Objective: identify which of 11 crystals with the rock-salt structure has a mean nearest-neighbour distance of 2.7337 Å, within 0.0500 Å. The mean nearest-neighbour distance is calculated with SevenNet-l3i5 in SevenNet, one candidate at a time. Known mean atomic mass for all candidates:

```
candidate,mean atomic mass (u)
SnTe,123.2
BeO,12.5
CuTe,95.6
BiTe,168.3
TiN,30.9
CrC,32.0
NaBr,51.4
FeO,35.9
ScSe,62.0
PtSi,111.6
LaSb,130.3
```

Earlier results for crystals with the rock-salt structure show that a higher mean atomic mass mostly goes with a larger mean nearest-neighbour distance. This guides the choice among crystals with the rock-salt structure. Candidate 1: CrC. Result: 2.0524 Å. The last value is too low. Moving to a higher mean atomic mass, the next candidate is CuTe, with 95.6 u. It gives 2.7428 Å. This is the crystal sought, and the search ends.